My question here is which of 10 crystals of space group P3m1 that contain antimony reaches an elastic constant C44 of 27.0 GPa, with a tolerance of 0.6 GPa. I answered it by calculating candidates one after another with r2SCAN in the unnamed plane-wave code.

The table below gives the formation energy for each candidate, as obtained in earlier calculations.

```json
[
  {"candidate": "AlGa5SbP5", "formation energy (eV/atom)": -0.4513},
  {"candidate": "Al6SbAs5", "formation energy (eV/atom)": -0.5477},
  {"candidate": "Y3Sc2InSb6", "formation energy (eV/atom)": -1.0283},
  {"candidate": "AlGa5SbAs5", "formation energy (eV/atom)": -0.4128},
  {"candidate": "In4SbAs2P", "formation energy (eV/atom)": -0.3104},
  {"candidate": "AuPdSnSb", "formation energy (eV/atom)": -0.2826},
  {"candidate": "Al3SbAs2", "formation energy (eV/atom)": -0.4721},
  {"candidate": "AgPdSnSb", "formation energy (eV/atom)": -0.2142},
  {"candidate": "In6SbAs5", "formation energy (eV/atom)": -0.3498},
  {"candidate": "Ga6SbAs5", "formation energy (eV/atom)": -0.3970}
]
```

For crystals of space group P3m1 that contain antimony, previous results indicate that the elastic constant C44 is mostly lower when the formation energy is higher. This tells me which candidate to take next.

A first calculation, for AlGa5SbP5, gives 40.0 GPa. Too high. The next choice is therefore AgPdSnSb, with a higher formation energy of -0.2142 eV/atom. Its result is 27.1 GPa. I stop here, since this crystal meets the target of 27.0 GPa.